**Finding the pressure that gives NbCoCu (Imma) a target maximum atomic spin moment**

The aim is to find the pressure at which NbCoCu (Imma) has a maximum atomic spin moment of 0.03 μB, to within 0.01 μB. Calculations use PBEsol in Quantum ESPRESSO. Only the settings 0, 3, 6 and 12 GPa can be used.

A first calculation at 0 GPa yields 0.30 μB. The first run was at an end of the available range, and the result came out too high. This leaves settings on one side only. The next choice is 6 GPa, which gives 0.18 μB. From a straight line through the last two points, the target lies at about 13.5 GPa. The run at 12 GPa gives 0.03 μB. The result meets the target of 0.03 μB within the tolerance. The search ends after three runs.